Problem: which of 10 crystals of space group Imm2 that contain sulfur has a formation energy of −0.50 eV/atom, within 0.02 eV/atom? We calculate the formation energy one candidate at a time, with PET-MAD-S 1.6+D3(BJ) in UPET 0.3.1. Before starting, we collect the volume per atom of each candidate. These results come from earlier calculations and appear in the table below.

```
candidate  volume per atom (Å³)
Cd4HgS5                  25.139
MgCd4Se4S                27.065
MgHg4Se4S                27.782
MgZn4Se4S                22.343
Zn4CdSe4S                22.785
Cd2HgTe2S                31.310
Zn5TeSeS3                21.495
NbReMo2S8                18.069
Zn3SeS2                  20.251
W3MoSe2S6                18.630
```

We can use a trend found in earlier results for crystals of space group Imm2 that contain sulfur. In these crystals, the formation energy is mostly higher where the volume per atom is larger. That guides our choice.

We start with Cd2HgTe2S. The calculation gives −0.46 eV/atom. The result exceeds the target. The next candidate should have a smaller volume per atom. We take MgHg4Se4S, whose volume per atom is 27.782 Å³, and obtain −0.51 eV/atom. That is close enough to −0.50 eV/atom. This crystal is our answer.